The task is to find, among 10 crystals of space group P3m1, one with a minimum optical phonon frequency of 53.13 cm⁻¹, give or take 4.00 cm⁻¹. Each candidate is calculated in turn with MACE-MPA-0 in MACE. For each candidate, the bulk modulus comes from earlier calculations. They are listed below.

```
candidate   bulk modulus (GPa)
NaLiNbO2                 78.74
AlGa4InAs6               61.25
AgAuPd2Sn                88.74
TaCr4CN4                260.34
ScGaN2                  105.22
V3CrMoN5                284.88
Ti5NbC3N3               281.01
Zn5CdSeS5                62.81
VSi3C4                  197.13
HgSiSbN                  63.70
```

In earlier results for crystals of space group P3m1, those with a higher bulk modulus mostly had a higher minimum optical phonon frequency. This rule shapes which candidate comes next.

Starting with HgSiSbN, we get 29.44 cm⁻¹. The result is too low. The next pick is ScGaN2, with a higher bulk modulus of 105.22 GPa. It returns 119.55 cm⁻¹. By a linear estimate, the target sits at a bulk modulus of about 74.62 GPa. The best match left is NaLiNbO2, whose bulk modulus is 78.74 GPa. The calculation gives 113.13 cm⁻¹. The search ends here without a match. Judging by the results so far and the rule that guided the search, the wanted crystal should have a bulk modulus between 63.70 GPa and 78.74 GPa. None of the untried candidates falls in that range. The closest result came from HgSiSbN, with 29.44 cm⁻¹.